Which of 12 crystals that contain cadmium has a volume per atom of 23.08 Å³, within 0.80 Å³? To find out, we calculate the volume per atom with PBE in VASP, one candidate at a time. The table below gives the mean atomic mass, which is known for all candidates:

```
candidate       structure  mean atomic mass (u)
NaCd3               Fm-3m                 90.06
Cd3HgTe3Se             Cm                124.95
Cd6TeSe2S3         P4/mmm                 88.02
Li2CdPt             F-43m                 80.34
Zn5CdSe2S4           P3m1                 60.46
TbCdFe4          P6_3/mmc                 82.45
MgCd2SnS4            Pmm2                 62.01
CdGeN2               P3m1                 53.26
CdCo2O3                Cm                 46.38
CdPtF6                R-3                 52.68
MgZn2Cd3Hg2Te8         C2                119.64
ZnCdF4             I4_1/a                 42.30
```

For crystals that contain cadmium, earlier results show that mean atomic mass and volume per atom tend to rise together: a higher mean atomic mass mostly means a larger volume per atom. We use this to pick the next candidate.

The search begins with CdGeN2, giving 14.05 Å³. Since the value falls short, we look for a higher mean atomic mass and choose TbCdFe4, with 82.45 u. Its result is 15.43 Å³. That falls short of the target, which points to a higher mean atomic mass. The choice is MgZn2Cd3Hg2Te8, with a mean atomic mass of 119.64 u, and it comes out at 34.35 Å³. The last two results, joined by a straight line, reach the target at a mean atomic mass of about 97.49 u. Among the remaining crystals, NaCd3 is nearest with 90.06 u, giving 23.35 Å³. With this result, the search is over: this is the crystal we wanted, found after four runs.